For Hf3Ta3BC5 (Cm), the task is to find the biaxial strain in the (001) plane at which the strain normal to the plane equals 0.50 % to within 0.09 %. The runs below are PET-OMat-S calculations done in UPET. The set of allowed settings is limited to -1.6, -0.8, +0.8 and +1.6 %.

We start at +0.8 %. This gives -0.45 %. We know that a crystal that is stretched in a plane usually gets thinner across it. With the current value too low, this points to -0.8 % as the next setting, which gives 0.47 %. After two runs, we have our answer: at -0.8 %, the value is 0.47 %.